Our aim was to tune the pressure until the minimum direct gap of GaAs (zinc blende) came within 0.02 eV of 0.31 eV. All runs were done in SIESTA 5.4.2 with WC. Our choice was restricted to the settings we could actually run, which were 0, 1, 2 and 3 GPa.

The first run, at 3 GPa, gives 0.65 eV. The value from the first run, at the extreme setting, was too high. With only one direction left to go, we moved on to 1 GPa. This run gave 0.43 eV. A linear estimate based on the last two runs gives about -0.1 GPa. We ran 0 GPa, as close to that as possible, and obtained 0.31 eV. That lies within the tolerance of the target, so no more runs are needed.